Goal: find the pressure at which the lattice parameter c of HfSnO4 (P-4m2) reaches 5.18 Å, within 0.01 Å. Calculations with MS2 in GPAW. We can compute at 0, 3, 6, 9 and 12 GPa, and at no setting in between.

First run at 3 GPa gives 5.25 Å.
As pressure usually shortens the lattice parameters, a value that is too high calls for a step toward 6 GPa. That run gives 5.21 Å.
A straight line through the last two runs reaches the target near 8.3 GPa. Nearest available setting 9 GPa gives 5.18 Å.
This is within tolerance of the target, so the search ends.